### Search for the biaxial strain in the (0001) plane that gives Al2GaAs3 (P3m1) the wanted volume per atom

Using UPET with PET-MAD-S 1.6+D3(BJ), a series of runs for Al2GaAs3 (P3m1) was made to locate the biaxial strain in the (0001) plane that gives a volume per atom of 22.9 Å³ to within 0.1 Å³. At -2.4, -1.2, 0, +1.2 and +2.4 %, and at no other setting, runs could be performed.

At -1.2 %, the initial value is 22.1 Å³. It is known that stretching a crystal usually gives it more volume. With the current value too low, +1.2 % is chosen next and yields 22.9 Å³. Since this is within the tolerance, no further runs are needed, and the search is complete after two runs.